**A search over biaxial strain in the (0001) plane for a chosen effective hole mass of Ca5ZnO6 (P-6m2)**

The aim was to find the biaxial strain in the (0001) plane at which the effective hole mass of Ca5ZnO6 (P-6m2) reached 3.88 mₑ, within 0.04 mₑ. This was done with r2SCAN calculations in VASP. Runs were possible at -1.5, 0, +1.5 and +3 % and at no intermediate or further settings.

The first value obtained, at +3 %, was 3.14 mₑ. At the outermost setting the value was too low. This left the settings on one side only, and of these 0 % was taken next. It gave 3.55 mₑ. A straight line through the last two runs reached the target at about −2.4 %. The nearest available setting was −1.5 %, which gave 3.90 mₑ. This met the target within the tolerance, which concluded the search.